Our question concerns TaN (WC type): which thickness of a film with (11-20) faces yields a density of states near the Fermi level of 0.521 states/eV per atom within 0.010 states/eV per atom? We proceed by running WC calculations in SIESTA 5.4.2. Before these calculations, the structures were relaxed using PBEsol, which is not the method used for the values here. Since calculations could be done at 4.4, 5.9, 7.3 and 8.8 Å only, the question must be answered among these values.

At 4.4 Å, the starting point, the result is 0.975 states/eV per atom. Too high at the outermost setting: the remaining candidates all lie on one side. Moving to 7.3 Å, we obtain 0.525 states/eV per atom. This lies within the tolerance, so 0.521 states/eV per atom counts as reached after two runs in total.